## Finding the strain along [110] under uniaxial stress that gives CdS (zinc blende) the right transverse strain

This search looks for the strain along [110] under uniaxial stress that brings the transverse strain of CdS (zinc blende) to 0.50 %, to within 0.07 %, using PBEsol in VASP. Because runs can only be performed at -2, -1, +1 and +2 %, the question comes down to choosing among these settings.

The first run, at +2 %, gives −0.74 %.

It is known that a crystal that is stretched in one direction usually shrinks across it. Since the value found so far is too low, the search shifts accordingly to −1 %, where the result is 0.36 %.

Heading the right way but not yet far enough, the search pushes on to −2 %, where the result is 0.72 %.

The search closes without a match. The target of 0.50 % lies between the results for −2 % and −1 %, two adjacent settings, but both miss by more than the tolerance allows. Of the pair, −1 % comes nearest with 0.36 %. Interpolating linearly between them puts the target at about −1.4 %.